The aim is to find, among 9 crystals of two elements, a crystal whose minimum direct gap is 1.7 eV within 0.2 eV. We use PBEsol+D3 in PySCF and calculate one candidate at a time. Structure relaxation had been done separately, with PBEsol.

Each candidate's mean atomic mass is available in advance, as listed below.

| candidate | structure | mean atomic mass (u) |
|---|---|---|
| BaCl2 | fluorite | 69.4 |
| CdTe | zinc blende | 120.0 |
| AlP | wurtzite | 29.0 |
| CuCl | wurtzite | 49.5 |
| MgH2 | rutile | 8.8 |
| AlSb | zinc blende | 74.4 |
| GaN | wurtzite | 41.9 |
| Li2Se | antifluorite | 31.0 |
| SiO2 | rutile | 20.0 |

In earlier results for crystals of two elements, a higher mean atomic mass usually came with a smaller minimum direct gap. The search makes use of this.

Our first choice is AlP, with a result of 2.3 eV. Since the value is too high, we move to GaN, which has a higher mean atomic mass (41.9 u). The result is 1.8 eV. This crystal is the one we were looking for.